The question is at which thickness of a film with (11-20) faces the minimum direct gap of AlH3 (R-3c) equals 2.00 eV, to within 0.05 eV. It is answered by PBEsol+D3(BJ) calculations carried out in GPAW. Structural relaxation was performed separately, with PBE. Runs are available only at the following settings: 4.5, 6.7, 9 and 11.2 Å.

The first run is made at 4.5 Å and gives 2.92 eV.

First run: boundary setting, value too high. Consequently only one direction is open. The next run, with 9 Å, returns 2.17 eV.

Direction correct, step insufficient. Next run at 11.2 Å: 1.99 eV.

The tolerance is met. No further runs are made.